# Mo2SeS3 (single layer): biaxial strain in its plane required for a target band gap

Calculations with HSE06 in VASP determine at which biaxial strain in its plane the band gap of Mo2SeS3 (single layer) reaches 1.95 eV within 0.02 eV. Structural relaxation was carried out beforehand with PBE. Runs exist for 0, +0.5, +1 and +2 % and for no other setting.

The calculation at 0 % comes first and gives 2.15 eV. The first run, at the limit of the available settings, gave too high a value. Only the settings on one side are left, and +1 % is tried next: 1.96 eV. This lies within tolerance, so the search stops after two runs.